### Strain along [001] under uniaxial stress required for a given density of BaTiO3 (Amm2)

This section determines the strain along [001] under uniaxial stress for which the density of BaTiO3 (Amm2) is 5.96 g/cm³ within 0.01 g/cm³. All runs use PBEsol in VASP. Runs are available at -1.5, -0.75, 0, +0.75 and +1.5 % and at no intermediate or further settings.

The first run, at -1.5 %, gives 6.09 g/cm³.
Because stretching a crystal usually lowers its density, a value that is too high indicates which side to search. The next setting was 0 %, and the result was 6.03 g/cm³.
A linear estimate based on the last two runs gives +1.75 %. This is rounded to the nearest available setting, +1.5 %, which gives 5.96 g/cm³.
The target is reached at +1.5 %, where the value is 5.96 g/cm³.